The target is an electron affinity of 6.14 eV, with a tolerance of 0.10 eV, and the candidates are 13 sheets that contain tin. Their electron affinity is calculated individually with HSE06 in VASP 6.6.1. The structures used here are those obtained earlier by relaxation with PBEsol. From earlier calculations, the band gap of the candidates is as follows.

| candidate | band gap (eV) |
|---|---|
| GeSnS4 | 1.864 |
| Sn4TeSeS2 | 1.096 |
| Ge5SnSe8S4 | 0.787 |
| SnI2 | 2.670 |
| TiSnS4 | 0.838 |
| ZrTiSn2S8 | 1.688 |
| SnPbO2 | 3.317 |
| GeSnO2 | 3.425 |
| HfSnSeS3 | 0.859 |
| Hf2PtSnS8 | 1.782 |
| CdSnAs2S6 | 1.965 |
| Hf3SnS8 | 0.966 |
| Sn3Se2S4 | 1.784 |

Among sheets that contain tin, a larger band gap has mostly gone with a smaller electron affinity in earlier results, and the choice is made accordingly.

The first calculation, for Sn3Se2S4, yields an electron affinity of 4.92 eV.

This is too low, so a crystal with a smaller band gap is taken next: Hf3SnS8, with a band gap of 0.966 eV. It gives 6.11 eV.

This crystal is therefore the one sought, and the search ends.